### Setting the formation energy of TiPt3Si3Ge (Pm) by share of Pt replaced by Pd

At what share of Pt replaced by Pd does the formation energy of TiPt3Si3Ge (Pm) reach −0.54 eV/atom, within 0.01 eV/atom? Calculations with PBEsol in ABINIT answer this. Runs are possible only at 0, 33.3, 66.7 and 100 %.

At 0 %, the result is −0.62 eV/atom. The value from the first run is too low. That run used an extreme setting, so every remaining setting lies on one side. We try 66.7 % next and get −0.54 eV/atom. That is within the tolerance, so no further run is needed. Total: two runs.